# Crystals of two elements: search for a given minimum direct gap

Among 11 crystals of two elements, we looked for a minimum direct gap of 1.20 eV to within 0.20 eV, calculating one candidate at a time with r2SCAN in VASP. The structures used here had been relaxed beforehand with PBE.

The candidates and their already known mean atomic masses were as follows.

```
candidate        mean atomic mass (u)
AlN (rock salt)                    20
Sc2O3 (Ia-3)                       28
MgS (R3m)                          28
Si3N4 (P31c)                       20
WSe3 (P4/ncc)                     105
LaBr3 (P6_3/m)                     95
Na2S (Pnma)                        26
KI (CsCl type)                     83
Al2O3 (R-3)                        20
HfO2 (P4_2/nmc)                    70
SiS2 (I-42d)                       31
```

Among crystals of two elements, a higher mean atomic mass had mostly gone with a smaller minimum direct gap in earlier results, and we chose candidates accordingly.

1. The first candidate was Al2O3, and its minimum direct gap came out as 6.62 eV.
2. This was too high, so a crystal with a higher mean atomic mass came next: WSe3, whose mean atomic mass is 105 u. It gave 0.65 eV.
3. Joining the last two results by a straight line gave a mean atomic mass of about 97 u. We took LaBr3, the nearest remaining candidate at 95 u, and got 3.59 eV.

The search ended without a match. Based on the results so far and the rule that guided the search, the wanted crystal should have had a mean atomic mass between 95 u and 105 u, but none of the untried candidates fell in that range. The closest result was that of WSe3, at 0.65 eV.